**Point defects in crystals that contain titanium: locating a crystal with a prescribed substitution energy**

To identify a crystal with a substitution energy of 1.406 eV (tolerance 0.100 eV) among 14 point defects in crystals that contain titanium, PBE+D3(BJ) calculations were run in the unnamed code for one candidate at a time.

Earlier calculations had given the change in volume per atom of every candidate. These values are collected in the following table.

<table>
<tr><th>candidate</th><th>crystal structure</th><th>defect</th><th>change in volume (%)</th></tr>
<tr><td>Hf3TiSe3S5</td><td>P3m1</td><td>Bi-doped, cell of 48 atoms</td><td>2.47</td></tr>
<tr><td>TiSn2Se3S3</td><td>P3m1</td><td>Ga-doped, cell of 36 atoms</td><td>-1.38</td></tr>
<tr><td>TiReMo2S8</td><td>Pmm2</td><td>P-doped, cell of 24 atoms</td><td>-0.60</td></tr>
<tr><td>Zr2TiSnN4Cl4</td><td>Fmm2</td><td>Ta-doped, cell of 36 atoms</td><td>-0.26</td></tr>
<tr><td>TiSnS4</td><td>P2/m</td><td>Bi-doped, cell of 24 atoms</td><td>3.91</td></tr>
<tr><td>TiTaMo2S8</td><td>Pmm2</td><td>As-doped, cell of 48 atoms</td><td>0.26</td></tr>
<tr><td>Ti2Se3S</td><td>P3m1</td><td>As-doped, cell of 24 atoms</td><td>-1.08</td></tr>
<tr><td>TiS3</td><td>P2_1/m</td><td>P-doped, cell of 32 atoms</td><td>-0.41</td></tr>
<tr><td>Ti4Se7S</td><td>Pm</td><td>P-doped, cell of 48 atoms</td><td>0.50</td></tr>
<tr><td>Ti2BrN2Cl</td><td>Pmm2</td><td>Te-doped, cell of 24 atoms</td><td>1.68</td></tr>
<tr><td>ZrTiSe2S2</td><td>P3m1</td><td>I-doped, cell of 36 atoms</td><td>2.48</td></tr>
<tr><td>TiSnSe2S2</td><td>P3m1</td><td>Sb-doped, cell of 24 atoms</td><td>3.42</td></tr>
<tr><td>Ti3Te2Se4</td><td>P-3m1</td><td>P-doped, cell of 36 atoms</td><td>-1.22</td></tr>
<tr><td>Hf2TiSe6</td><td>P-3m1</td><td>Sc-doped, cell of 36 atoms</td><td>0.89</td></tr>
</table>

Earlier results for point defects in crystals that contain titanium showed that those with a larger change in volume per atom mostly had a higher substitution energy. This guided the choice of candidates.

1. A first calculation for P-doped Ti3Te2Se4 yielded a substitution energy of 0.518 eV.
2. The value was below the target. A crystal with a larger change in volume per atom, As-doped TiTaMo2S8 at 0.26 %, was calculated next and yielded 2.004 eV.
3. Fitting a straight line to the last two points gave a change in volume per atom of roughly -0.34 % for the target. The candidate nearest to this, P-doped TiS3 (-0.41 %), gave 2.069 eV.
4. With P-doped TiS3, the value departed from the target, contrary to the guide. Since the change in volume per atom was evidently not the only influence, more candidates were tried. Since the value exceeded the target, the next candidate had a smaller change in volume per atom. This was As-doped Ti2Se3S (-1.08 %), which gave 1.452 eV.

This matched the target of 1.406 eV within the tolerance, so this crystal was the one being looked for.